We want a strain normal to the plane of 0.238 % for Si11Ge5 (Pm), within 0.050 %. The setting to change is the biaxial strain in the (001) plane. All runs are Tersoff calculations in LAMMPS 22 Jul 2025. We can only run the calculation at -1, -0.5, +0.5 and +1 %. No other settings are available.

At +1 %, the first run gives −0.476 %.

With the value too low, and knowing that a crystal that is stretched in a plane usually gets thinner across it, we choose −0.5 %. This run gives 0.253 %. This meets the target. At −0.5 %, the value is 0.253 %. The search took two runs.